We searched 10 crystals of four elements for a minimum direct gap of 0.76 eV (within 0.05 eV). The minimum direct gap of each candidate was computed in turn with r2SCAN+D3(BJ) in VASP 6.6.1. The crystal structures had been relaxed with PBEsol before these calculations.

The mean atomic mass of each candidate is already available, as the following table shows.

```json
[
  {"candidate": "KAg2SbTe4", "structure": "I-42m", "mean atomic mass (u)": 110.9},
  {"candidate": "Al3In2As4P", "structure": "Imm2", "mean atomic mass (u)": 64.1},
  {"candidate": "CdCu2SiTe4", "structure": "I-42m", "mean atomic mass (u)": 97.2},
  {"candidate": "AlInAsP", "structure": "P3m1", "mean atomic mass (u)": 61.9},
  {"candidate": "Ba5In4Te4S7", "structure": "Imm2", "mean atomic mass (u)": 94.0},
  {"candidate": "ZnHg2PbTe4", "structure": "Pmm2", "mean atomic mass (u)": 148.0},
  {"candidate": "Cs2GePbBr6", "structure": "P4/mmm", "mean atomic mass (u)": 102.5},
  {"candidate": "Cd6Te2SeS3", "structure": "P3m1", "mean atomic mass (u)": 92.1},
  {"candidate": "SrCaCd4Sb4", "structure": "P-3m1", "mean atomic mass (u)": 106.4},
  {"candidate": "Bi2SCl2O", "structure": "P-4m2", "mean atomic mass (u)": 89.5}
]
```

For crystals of four elements, earlier results indicate that the minimum direct gap is mostly smaller where the mean atomic mass is higher. We rely on this when choosing candidates. Calculating SrCaCd4Sb4 first, we find a minimum direct gap of 0.54 eV. To bring the result up, we pick a crystal with a lower mean atomic mass, namely CdCu2SiTe4 (97.2 u), and obtain 0.77 eV. That result lies within the tolerance, which makes this crystal the one sought. The search took two runs in total.